**Which of the sheets that contain zirconium has the wanted band gap**

Which of 13 sheets that contain zirconium has a band gap of 4.15 eV, within 0.05 eV? We calculate the band gap one candidate at a time with rev-vdW-DF2 in Quantum ESPRESSO 7.5.

Earlier calculations provide the following values of mean nearest-neighbour distance for the candidates.

| candidate | form | mean nearest-neighbour distance (Å) |
|---|---|---|
| ZrHf3Se8 | single layer | 2.68 |
| ZrSn3S8 | 2 layers | 2.58 |
| ZrSn2Se6 | 2 layers | 2.71 |
| ZrSnF6 | 2 layers | 2.09 |
| Zr3Te2Se4 | single layer | 2.74 |
| Zr2Hf3S10 | single layer | 2.55 |
| ZrHfSe3S | 2 layers | 2.62 |
| Zr2TiWSe8 | 2 layers | 2.59 |
| ZrS2 | 2 layers | 2.57 |
| ZrSeS2 | single layer | 2.41 |
| ZrSnS4 | single layer | 2.57 |
| ZrSeS | 4 layers | 2.61 |
| ZrHfTe2Se2 | 2 layers | 2.75 |

Earlier results for sheets that contain zirconium show that a larger mean nearest-neighbour distance mostly goes with a smaller band gap. This guides the choice.

1. For ZrHf3Se8, the first candidate, the band gap is 0.53 eV.
2. Below target. ZrSeS2 has a smaller mean nearest-neighbour distance, 2.41 Å, and gives 0.85 eV.
3. Too low. Next is ZrSnF6, whose mean nearest-neighbour distance is smaller, at 2.09 Å. The result is 4.14 eV.

This crystal fits, and the search is done after three runs.